**Finding a crystal with a chosen band gap among crystals of space group R3**

Which of these 9 crystals of space group R3 has a band gap of 1.646 eV, within 0.100 eV? We find out by running PW91 in GPAW 26.7.0 on one candidate at a time. The structures we start from come out of an earlier relaxation with PBEsol, not with the method used here. The mean atomic mass is known for each crystal, and we list it below:

```
candidate      mean atomic mass (u)
Li4TaNb2BiO12                    40
Li2NbAsO6                        28
Fe2RuBiO6                        52
Li2NbSbO6                        32
Al3Pd3PtGe                       83
ZnSi2GeO6                        29
Li4TaNbVBiO12                    38
Li2NbBiO6                        41
Zn3SeS2                          57
```

We lean on a trend from earlier results. In crystals of space group R3, the ones with a higher mean atomic mass mostly show a smaller band gap, and that tells us where to look.

We start with Li4TaNb2BiO12, and its band gap comes out at 1.867 eV. The result is above the target, so we go for a higher mean atomic mass. With Fe2RuBiO6, at 52 u, we get 0.000 eV. We take a linear estimate through the last two results: a mean atomic mass of about 41 u. The best match left is Li2NbBiO6, at 41 u, which gives 1.604 eV. This crystal meets 1.646 eV, and we need to look no further.